Screening tin-doped crystals that contain oxygen by substitution energy

The aim is to find, among 13 tin-doped crystals that contain oxygen, a crystal whose substitution energy is 1.8 eV within 0.2 eV. We calculate one candidate after another, using PBEsol in Quantum ESPRESSO 7.5. From earlier calculations, the distance to the site's neighbours of each candidate is already known, and the table below lists these values.

```
candidate   crystal structure                      defect  mean distance to neighbours (Å)
RuBiO3                    R3c  Sn-doped, cell of 30 atoms                           2.2931
BaAl2Si2O8                P-3  Sn-doped, cell of 39 atoms                           1.9301
VMnCuO4                  Cmcm  Sn-doped, cell of 28 atoms                           1.9708
MgAlInO4                  R3m  Sn-doped, cell of 28 atoms                           2.0638
Cr2O3                    R-3c  Sn-doped, cell of 40 atoms                           2.0709
Si3GeO8                    C2  Sn-doped, cell of 24 atoms                           1.9291
GaIn3O6                    R3  Sn-doped, cell of 40 atoms                           2.1213
AlGaIn2O6                  R3  Sn-doped, cell of 40 atoms                           2.0857
AlGa2InO6                  R3  Sn-doped, cell of 40 atoms                           2.1676
ZnCdO2                   P3m1  Sn-doped, cell of 32 atoms                           2.0170
ScGa2InO6                  R3  Sn-doped, cell of 40 atoms                           2.1433
SrTiO3                 I4/mcm  Sn-doped, cell of 40 atoms                           2.0315
NbPO5                  P4/nmm  Sn-doped, cell of 28 atoms                           2.0375
```

Previous results for tin-doped crystals that contain oxygen point to a simple trend, in which those with a larger distance to the site's neighbours mostly have a lower substitution energy. The choice of candidates follows this trend.

Starting with Sn-doped ScGa2InO6, we get 1.4 eV. That is too low, so next comes a crystal with a smaller distance to the site's neighbours: Sn-doped AlGaIn2O6, whose distance to the site's neighbours is 2.0857 Å. It gives 1.7 eV. Its value matches the target of 1.8 eV within the tolerance, so this is the crystal the search was meant to find.